Using LDA in GPAW, we search for the pressure at which the lattice parameter c of CdPbTe2 (P3m1) equals 8.5494 Å within 0.0040 Å. In this exercise, calculations are limited to 0, 0.5, 1, 1.5 and 2 GPa.

Our first run is at 0 GPa. The result is 8.5804 Å.

So far the value is too high. Since pressure usually shortens the lattice parameters, the next run uses 0.5 GPa, which gives 8.5570 Å.

The last step went the right way but not far enough, so we go on to 1.5 GPa. It gives 8.5252 Å.

One of the runs at 0.5 GPa and 1.5 GPa is above the target and the other below, so we go to 1 GPa in between. The result is 8.5388 Å.

No setting reaches the target. The neighbouring settings 0.5 GPa and 1 GPa give results on either side of 8.5494 Å, but neither is within the tolerance. The closest is 0.5 GPa, with 8.5570 Å. A straight line between the two results reaches 8.5494 Å at about 0.71 GPa.

All runs so far are summarised below, listed in the order in which they were made.

```
pressure (GPa)   c (Å)
0               8.5804
0.5             8.5570
1.5             8.5252
1               8.5388
```